## Matching a wanted formation energy within crystals of four elements: a computational search

We search 11 crystals of four elements for one with a formation energy of -0.52 eV/atom (to within 0.05 eV/atom), calculating candidates one by one with PBE in VASP.

Earlier calculations give the mean nearest-neighbour distance of each candidate, listed below.

| candidate | structure | mean nearest-neighbour distance (Å) |
|---|---|---|
| AlGa3Ag4O8 | P-3m1 | 2.033 |
| Mg2CdHgTe4 | Cm | 2.830 |
| Ga2In4Sb3As3 | Cm | 2.667 |
| ZrGeSnC | Pmm2 | 2.315 |
| Al3NiPtRh | P4mm | 2.567 |
| SrHf2SnO6 | Pmm2 | 2.148 |
| TiAlCuRh | P4mm | 2.605 |
| Ta3Nb2VN6 | P31m | 2.050 |
| CdCoC2O6 | R-3 | 1.486 |
| Mn3Co4WP4 | Pm | 2.276 |
| TiNbAl2Ni4 | P4/mmm | 2.569 |

For crystals of four elements, earlier results suggest that the formation energy is mostly higher where the mean nearest-neighbour distance is larger, and the search follows this trend.

Starting with Ga2In4Sb3As3, we obtain a formation energy of -0.16 eV/atom.

The value is above the target. The next candidate should have a smaller mean nearest-neighbour distance. Al3NiPtRh has 2.567 Å, and it gives -0.88 eV/atom.

By a linear estimate the target lies at a mean nearest-neighbour distance of about 2.617 Å. TiAlCuRh (2.605 Å) is the nearest candidate left and gives -0.55 eV/atom.

With this result the crystal meets the target of -0.52 eV/atom, and we stop after three runs.